A value of the strain along [111] under uniaxial stress is sought for which PbS (rock salt) has a band gap of 0.557 eV, within 0.010 eV. The band gap is calculated with G0W0@PBE using VASP. The crystal structures were relaxed beforehand with PBE. The available settings are restricted to 0, +1.2, +2.4 and +3.6 %.

The search is begun at +1.2 %, where 0.738 eV is found. Too high a value is obtained, and with one run alone the direction cannot be judged. A second run at +3.6 % gives 0.555 eV. With this result inside the tolerance, the search is complete after two runs. Interpolation between the calculated points places exactly 0.557 eV at roughly +3.57 %.